Which of the 13 crystals of space group Immm reaches a formation energy of −1.67 eV/atom, within 0.06 eV/atom? We answer this by calculating candidates one at a time with PBE in VASP. Earlier calculations already give the mean nearest-neighbour distance for every candidate. These values are collected here.

| candidate | mean nearest-neighbour distance (Å) |
|---|---|
| Cs2NbAsP | 2.90 |
| Zr2HfN3 | 2.27 |
| Co2IrSi6 | 2.34 |
| Ti2MoN3 | 2.11 |
| Ta2AlGe | 2.71 |
| HfTi2CN2 | 2.18 |
| CoPd2Si6 | 2.37 |
| Nb2CrN3 | 2.12 |
| ZrGe2O6 | 1.96 |
| Zr2VCN2 | 2.22 |
| InSbTe3 | 3.09 |
| SnBi2Se3 | 3.06 |
| Zr2TiC3 | 2.27 |

A useful guide comes from earlier results for crystals of space group Immm: where the mean nearest-neighbour distance is larger, the formation energy is mostly higher as well.

The search begins with HfTi2CN2, with a formation energy of −1.48 eV/atom. Too high. We therefore moved to a smaller mean nearest-neighbour distance and took Ti2MoN3, with 2.11 Å. It yields −1.23 eV/atom. This is a step away from the target. Ti2MoN3 does not follow the rule of thumb, so the mean nearest-neighbour distance cannot be the whole story. Since the value is too high, we picked ZrGe2O6, which has a smaller mean nearest-neighbour distance of 1.96 Å. The result is −1.71 eV/atom. This crystal meets the target within the tolerance, so no further candidates were needed after three runs.